The aim was to find the biaxial strain in the (110) plane at which the band gap of GeSe2 (I-42d) reached 1.932 eV, within 0.007 eV. This was determined by calculations with r2SCAN in the unnamed code. The available settings were limited to -3, -1.5, 0, +1.5 and +3 %, and no runs were made at other values.

The run at -1.5 % came first and gave 1.957 eV.

With the result too high and no direction yet known, the next run was placed at 0 %. It gave 1.988 eV.

The straight line through the two most recent results crossed the target near -2.7 %. At -3 %, the nearest available setting, the result was 1.933 eV.

This lay within the tolerance, and no further settings were tried.